The target was a change in volume per atom of -1.4 % for SrRuO3 (cubic perovskite), within 0.2 %, reached by varying the pressure. The calculations used PBE in Quantum ESPRESSO 7.5. Runs were possible only at 2.5, 5, 7.5 and 10 GPa.

At 7.5 GPa, the first run gave -4.1 %. Since the result was too low and the direction was not yet known, a run at 5 GPa was added. It returned -2.9 %. From a straight line through the last two points, the target lay at about 1.9 GPa. A run at the nearest available setting, 2.5 GPa, returned -1.5 %. This was close enough to -1.4 % to end the search. In total it took three runs.